Using PET-OMAD-S in UPET 0.3.1, we search for the pressure at which the density of YGa2N3 (Cm) equals 5.580 g/cm³ to within 0.010 g/cm³. We should keep in mind that runs are possible only at 0, 2.5, 5 and 7.5 GPa.

Starting at 2.5 GPa, we obtain 5.681 g/cm³. So far the result is too high. Physics tells us that pressure raises the density, and following that hint we move to 0 GPa, where the value comes out at 5.583 g/cm³. This meets the target of 5.580 g/cm³ within the tolerance, which brings the search to an end.